# On finding a specified band gap among crystals of space group C2/m

This section searches 10 crystals of space group C2/m for a band gap of 4.5 eV within 0.2 eV, calculating one candidate at a time with GLLB-SC in GPAW. The crystal structures had previously been relaxed with rev-vdW-DF2.

The mean atomic mass of each candidate is already known and is listed in the following table.

| candidate | mean atomic mass (u) |
|---|---|
| BaSn2PbF8 | 61 |
| CdSnCl4 | 62 |
| CdSnI4 | 123 |
| GeSnBi4Se8 | 119 |
| GeSn3O4 | 62 |
| CdSnBr4 | 92 |
| GeSnSb4Te8 | 121 |
| PtSnSe3S | 97 |
| W2Te3Se | 138 |
| GeBiSbTe4 | 131 |

In earlier results for crystals of space group C2/m, the mean atomic mass and the band gap mostly move in opposite directions, a higher mean atomic mass corresponding to a smaller band gap. This trend directs the search. For GeSnSb4Te8, the first candidate, the calculation gives 0.3 eV. The value lies below the target. Choosing a lower mean atomic mass, the next candidate is BaSn2PbF8 at 61 u, giving 6.4 eV. Being above the target, the result points to a crystal with a higher mean atomic mass. For CdSnBr4, with 92 u, the calculation gives 3.5 eV. Being below the target, the result points to a crystal with a lower mean atomic mass. For CdSnCl4, with 62 u, the calculation gives 4.5 eV. The crystal thus meets the target of 4.5 eV, and no further candidate is examined.